To determine the pressure that gives In2Ag3Au (P-6m2) a volume per atom of 17.597 Å³ (within 0.100 Å³), I performed calculations with PET-OMAD-S in UPET. Calculations are available only at the following settings: 0, 2, 4 and 8 GPa.

The run at 0 GPa, with which I began, gives 18.578 Å³.

It is known that pressure lowers the volume per atom. With the current value too high, this points me towards 4 GPa, where the result is 17.848 Å³.

Since the last change brought the value closer but not close enough, I went further, to 8 GPa, where the result is 17.287 Å³.

Since the results for 4 GPa and 8 GPa enclose the target of 17.597 Å³ and no setting lies between these two, the search cannot go further, although neither result is within the tolerance. A linear estimate puts the target at about 5.8 GPa. The best available setting is 4 GPa, with 17.848 Å³.